Finding the strain along [1-100] under uniaxial stress at which Ge3Sn3N8 (P-6) reaches a wanted volume per atom

For Ge3Sn3N8 (P-6), we ask which strain along [1-100] under uniaxial stress gives a volume per atom of 14.156 Å³, with a tolerance of 0.010 Å³, and answer it with PBEsol runs in VASP 6.6.1. Runs can be performed at -1, 0, +1 and +2 %, but not at any intermediate setting.

We start at 0 %, which gives 14.194 Å³.
Because stretching a crystal usually gives it more volume, a value that is too high points toward -1 %. That run gives 14.127 Å³.
The target of 14.156 Å³ lies between the results for -1 % and 0 %, which are neighbouring settings, but neither is within the tolerance. The closest is -1 %, with 14.127 Å³. A straight line between the two results reaches the target at about -0.6 %.